We searched for the share of P replaced by As that gave CaAgP (P-62m) a density of 5.77 g/cm³, within 0.04 g/cm³. The calculations used PET-MAD-S 1.6 in UPET 0.3.1. The answer had to come from runs at 0, 33.3, 66.7 and 100 %. Those were the only settings allowed.

The search began at 0 %, which gave 4.96 g/cm³. The first run had used the setting at one end of the range. Its result was too low. Only settings on one side were left. The next was 66.7 %. It gave 5.53 g/cm³. A linear estimate put the target at about 95 %. The next run used 100 %, the nearest setting. Result: 5.79 g/cm³. The result was close enough to the target of 5.77 g/cm³. The search ended after three runs.

The table shows each run in turn, from the first to the last.

```
share replaced (%),density (g/cm³)
0,4.96
66.7,5.53
100,5.79
```